For CrF6 (R-3), we want to find the pressure at which the band gap comes to 1.902 eV, within 0.004 eV. We answer this with calculations using mBEEF in VASP 6.6.1. The atomic positions and cell shapes come from an earlier relaxation with r2SCAN+rVV10. Before we look for an answer, keep in mind that calculations can only be run at a fixed set of settings, namely 0, 2, 4 and 6 GPa.

The search starts at 0 GPa, where the result is 1.923 eV.
A value that is too high at an extreme setting narrows the search a good deal: only the settings on one side are left. Following this, we move on to 4 GPa. The calculation gives 1.875 eV.
A linear estimate from the last two runs puts the target at about 1.8 GPa. The nearest setting we can use is 2 GPa, which gives 1.901 eV.
This is close enough to the target of 1.902 eV, so the search ends after three runs.